### Finding the biaxial strain in the (001) plane that gives GeSnO4 (Cmmm) a chosen minimum direct gap

In this example we want to find the biaxial strain in the (001) plane at which the minimum direct gap of GeSnO4 (Cmmm) comes to 3.27 eV, within 0.02 eV. We answer this with calculations using PBE0@PBE in GPAW. It is important to know that the atomic positions and cell shapes came from an earlier relaxation with PBEsol. Only -2, -1, 0, +1 and +2 % are available as settings for the runs, and any answer must be chosen from among them.

Our first calculation, at 0 %, yields 3.49 eV. The value is above the target. Since one run does not show the direction, we try +2 % next and get 3.27 eV. The result lies within the tolerance, which means the search is finished. Reaching 3.27 eV took two runs.